The question is simple: for which thickness of a film with (11-20) faces does the minimum direct gap of InAgO2 (R-3m) come to 0.60 eV, within a margin of 0.01 eV? Calculations with PBEsol in SIESTA supply the answer. The choice is limited, as the calculations can be carried out only at 4.9, 6.6, 8.2 and 9.8 Å.

A first calculation at 4.9 Å comes out at 0.70 eV. The search began at an extreme setting, and the result came out too high. That leaves settings on one side only. Trying 6.6 Å next gives 0.60 eV. Close enough to the target of 0.60 eV, that result ends the search.